A search over films that contain rubidium for a chosen surface energy

We search 12 films that contain rubidium for a surface energy of 0.525 J/m², allowing a deviation of 0.020 J/m². The calculations, one candidate at a time, use MACE-MPA-0 in MACE. From earlier calculations we know the mean nearest-neighbour distance of each candidate, and these values are collected in the table that follows.

| candidate | crystal structure | film | mean nearest-neighbour distance (Å) |
|---|---|---|---|
| RbFe2Bi2(101) | I4/mmm | 3.5 Å | 2.741 |
| RbAlO2(100) | Pna2_1 | 8.5 Å | 2.014 |
| RbFe2As2(101) | I4/mmm | 10.7 Å | 2.542 |
| Rb2Se(110) | antifluorite | 5.7 Å | 3.386 |
| RbFeS2(001) | C2/c | 9.5 Å | 2.426 |
| RbCl(001) | rock salt | 6.7 Å | 3.290 |
| Rb2KCrF6(110) | Fm-3m | 9.5 Å | 2.209 |
| RbO(100) | Immm | 12.5 Å | 2.153 |
| RbRu2Ge2(010) | Fddd | 8.0 Å | 2.598 |
| RbPb2AsBr2(11-20) | P-6m2 | 4.3 Å | 2.999 |
| CsRbI2(11-20) | R-3m | 13.5 Å | 3.720 |
| RbLuSO(11-20) | R3m | 7.4 Å | 2.391 |

Since earlier results for films that contain rubidium show that those with a larger mean nearest-neighbour distance mostly have a lower surface energy, we let the mean nearest-neighbour distance guide our choice. Our first choice is Rb2Se(110). Its surface energy is 0.182 J/m². The result lies below the target. Following the rule of thumb, we pick a crystal whose mean nearest-neighbour distance is smaller, namely RbRu2Ge2(010) (2.598 Å), and obtain 1.054 J/m². A straight line through the last two results puts the target at a mean nearest-neighbour distance of about 3.076 Å. Nearest remaining: RbPb2AsBr2(11-20) (2.999 Å), which gives 0.217 J/m². A straight line through the last two results puts the target at a mean nearest-neighbour distance of about 2.851 Å. Of the candidates left, RbFe2Bi2(101) is closest, at 2.741 Å. It gives 0.536 J/m². This crystal is therefore the one we were looking for, and the search ends here.